Selecting one of the crystals that contain phosphorus by transverse speed of sound

Which of 13 crystals that contain phosphorus has a transverse speed of sound of 2.2 km/s, within 0.1 km/s? To answer this, candidates are calculated one after another using PET-OMAD-S in UPET. The candidates, with their previously known mean atomic masses, are these:

```
candidate    structure  mean atomic mass (u)
In8As7P             Pm                 92.12
La2PSe          P4/mmm                 96.94
Ga2PN            P-4m2                 46.11
Cd2PCl             R3m                 72.81
MoAsP           Cmc2_1                 67.28
Al2Ga5As4P3        R3m                 56.80
Ca2YPC          P4/mmm                 42.41
TaVMoP3            P-6                 70.13
Al4Ga4Sb6PN      I-42m                 72.65
FeP2              Pnnm                 39.26
Ca2PCl            R-3m                 36.65
Al4Ga3As2P5        R3m                 44.42
AlIn4As4P           Cm                 81.69
```

The choice is guided by earlier results for crystals that contain phosphorus, in which a higher mean atomic mass usually accompanies a lower transverse speed of sound.

First to be calculated is TaVMoP3, with a transverse speed of sound of 3.8 km/s.

The result lies above the target. The next choice, La2PSe, has a higher mean atomic mass of 96.94 u and gives 1.9 km/s.

A straight line through the two most recent results gives an estimated mean atomic mass of 92.71 u for the target. In8As7P, whose mean atomic mass of 92.12 u is the nearest available, gives 2.2 km/s.

That matches the target of 2.2 km/s to within tolerance, so this crystal is the one sought, found after three runs.